Here the task is to pick, out of 12 crystals that contain tin, one whose mean nearest-neighbour distance is 2.157 Å, within 0.040 Å. Each candidate is run separately with HSE06 in the unnamed code.

Already known for every crystal is the mean atomic mass, given in the table below.

```
candidate         mean atomic mass (u)
Zn2GeSnO6 (R3)                   41.81
Ni5AuSn6 (R-3)                  100.22
Ag2Au6Sn (Imm2)                 168.47
SnSb (Pmma)                     120.23
Ba2Sn3O8 (C2/m)                  58.37
SnSe2 (I-42d)                    92.22
CdAg2SnTe3S (Cc)                107.71
Ag2Sn (Cmcm)                    111.48
CdSn5S6 (C2/m)                   74.86
TiZn2SnO6 (R3)                   39.33
InPd2Sn (P4/mmm)                111.59
CaSnO3 (R-3)                     41.36
```

Going by earlier results for crystals that contain tin, those with a higher mean atomic mass mostly have a larger mean nearest-neighbour distance. This guides which one to try.

The first candidate is TiZn2SnO6, and its mean nearest-neighbour distance comes out as 1.957 Å.

To bring the value up, Ba2Sn3O8 is next, as its mean atomic mass is higher (58.37 u). The result is 2.137 Å.

With that, the search is over, since this crystal meets the target within tolerance.